## Target elastic constant C11 for W (bcc): a search over the share of W replaced by Ta

I looked for the share of W replaced by Ta at which the elastic constant C11 of W (bcc) reaches 204.72 GPa, within 2.00 GPa, by calculating it with PET-OMAD-S in UPET. Only 0, 12.5, 87.5 and 100 % can be used as settings.

The first run, at 0 %, gives 439.08 GPa. First run: an extreme setting, and the value is too high. There is nothing further out in that direction, so the search moves the other way. 12.5 % gives 420.57 GPa.

That moved the result toward the target without reaching it, so the next run was further along, at 87.5 %. It yields 211.46 GPa. Since the last step did not go far enough, I moved on to 100 % and obtained 205.30 GPa. This is within the tolerance of the target, so I stopped the search here.

The following table gives the complete sequence of runs described above.

```
share replaced (%)  C11 (GPa)
0                      439.08
12.5                   420.57
87.5                   211.46
100                    205.30
```